## Finding the strain along [001] under uniaxial stress that gives Ba2ZrSnO6 (P4/mmm) a target band gap

For Ba2ZrSnO6 (P4/mmm), we search for the strain along [001] under uniaxial stress that gives a band gap of 2.619 eV within 0.020 eV, using PBEsol in VASP 6.6.1. The data set contains runs at -3, -2, -1 and 0 % only.

Starting at 0 %, the calculation gives 2.252 eV. The search opens at the extreme setting, and the result falls short of the target. Settings on one side are all that is left, and the next run, at -1 %, yields 2.374 eV. From a linear estimate through the last two points, the target lies near -3.0 %. We take -3 %, the nearest setting, and get 2.611 eV. The target, 2.619 eV, is reached within the tolerance, and the search stops.